## The electron affinity of Si3Sn (P2/m) and the thickness of a hydrogen-capped film with (100) faces needed to reach a given value

We now ask at which thickness of a hydrogen-capped film with (100) faces the electron affinity of Si3Sn (P2/m) reaches 4.086 eV, to within 0.004 eV, and we answer this with calculations using PBEsol in Quantum ESPRESSO 7.5. We should keep in mind that runs are possible only at 5.7, 11.4, 17.1 and 22.8 Å.

The search opens with a run at 22.8 Å, which gives 4.096 eV.

A value that is too high at an end of the range tells us which way to go, since settings exist on one side only. The next step is 17.1 Å, and this run gives 4.086 eV.

Since this is within the tolerance of the target, the search ends at this point.